For NaNO3 (R-3c), we need the biaxial strain in the (11-20) plane at which its in-plane stress comes to 0.32 GPa within 0.07 GPa. We find it with PBE runs in VASP. Only the settings -1.5, -0.75, +0.75 and +1.5 % are available for runs.

First, at -0.75 %: -0.37 GPa. It is known that more stretching needs more tensile stress. As the current value is too low, the search moves to +1.5 % and obtains 0.66 GPa. From a straight line through the two latest results, the target should lie near +0.76 %. The closest setting, +0.75 %, gives 0.34 GPa. The target of 0.32 GPa is thus met within the tolerance after three runs.